On the choice of strain along [001] under uniaxial stress that gives MnCo (CsCl type) a desired mean nearest-neighbour distance

Calculations with r2SCAN in GPAW are used to determine the strain along [001] under uniaxial stress at which MnCo (CsCl type) attains a mean nearest-neighbour distance of 2.470 Å, to within 0.001 Å. At our disposal are runs at the settings 0, +1.5, +3 and +4.5 % and at no others, and it is within this set that the answer has to be found.

The search opens with a run at +1.5 %, which gives 2.472 Å.

It is known that stretching a crystal usually moves its atoms apart. With the current value too high, this fixes the side on which the search must continue, and the run with 0 % returned 2.467 Å. Although the results for 0 % and +1.5 %, which are neighbours among the available settings, bracket 2.470 Å, neither falls within the tolerance, and the search closes without success. The closer result belongs to +1.5 %, at 2.472 Å, and a linear interpolation places the target at roughly +0.9 %.